Finding a crystal with a chosen change in volume per atom among tin-doped crystals

The task is to find, among 10 tin-doped crystals, a crystal whose change in volume per atom is 2.4 % within 0.1 %. The calculations use r2SCAN+SOC in the unnamed code. They are done one candidate at a time. For each candidate, earlier calculations provide the distance to the site's neighbours. These values are collected below.

```
candidate  crystal structure                      defect  mean distance to neighbours (Å)
CdP2                  Pna2_1  Sn-doped, cell of 24 atoms                           2.4949
Ti3In               P6_3/mmc  Sn-doped, cell of 24 atoms                           2.9352
Ag                  P6_3/mmc  Sn-doped, cell of 36 atoms                           2.9426
Hf2Ti5N7                C2/m  Sn-doped, cell of 28 atoms                           2.1874
Cr3Si                  Pm-3n  Sn-doped, cell of 32 atoms                           2.6947
Al3Ni2                 P-3m1  Sn-doped, cell of 30 atoms                           2.7414
CuPd               CsCl type  Sn-doped, cell of 32 atoms                           2.6371
Ti2O3                   R-3c  Sn-doped, cell of 40 atoms                           2.2965
Sc3InN                 Pm-3m  Sn-doped, cell of 35 atoms                           3.1512
NiSi                   P2_13  Sn-doped, cell of 32 atoms                           2.5509
```

We know something from earlier results. In tin-doped crystals, the change in volume per atom is mostly smaller when the distance to the site's neighbours is larger. The search uses this.

Starting with Sn-doped Ti3In, we obtain -0.2 %. The result is too low. Sn-doped Ti2O3 has a smaller distance to the site's neighbours, namely 2.2965 Å. It comes out at 2.4 %. That crystal meets the target of 2.4 %. The search ends after two runs.